# Finding the biaxial strain in the (10-10) plane that sets the strain normal to the plane of Cu2AgAu (P3m1)

For Cu2AgAu (P3m1), the biaxial strain in the (10-10) plane is varied until the strain normal to the plane lies within 0.30 % of -2.14 %. The strain normal to the plane at each setting is calculated with PET-MAD-S 1.6 in UPET 0.3.1. Runs are available only at -2.4, -1.2, +1.2 and +2.4 %.

The search starts at -1.2 %, where the value is 1.33 %. The current value is too high, and a crystal that is stretched in a plane usually gets thinner across it. This points to +2.4 % as the next setting. It gives -2.29 %.

The search is complete after two runs, since this value is within the tolerance. Interpolation gives about +2.25 % as the setting for exactly -2.14 %.